### Which of the crystals that contain nitrogen has the wanted density

Below, 9 crystals that contain nitrogen are examined one at a time until one has a density within 0.100 g/cm³ of 7.677 g/cm³. Each density is calculated with LDA in CP2K 2026.2.

The following table lists the known mean atomic mass of each candidate.

| candidate | structure | mean atomic mass (u) |
|---|---|---|
| Bi4IN | P3m1 | 163 |
| In3BN4 | P-43m | 51 |
| Al4In2Sb5N | P3m1 | 80 |
| BSbN2 | P-62m | 40 |
| Ti4CN3 | Pm-3m | 31 |
| Sn3N4 | Fd-3m | 59 |
| Al3Ga3Sb2N4 | P3m1 | 49 |
| InAlN2 | R-3m | 42 |
| GaNO4 | I-4 | 25 |

For crystals that contain nitrogen, earlier results suggest that a higher mean atomic mass usually comes with a higher density, and the search follows this.

We start with In3BN4. Its density is 6.984 g/cm³. The value lies below the target. The next candidate, Sn3N4, has a higher mean atomic mass of 59 u and yields 7.668 g/cm³. The search therefore ends with this crystal.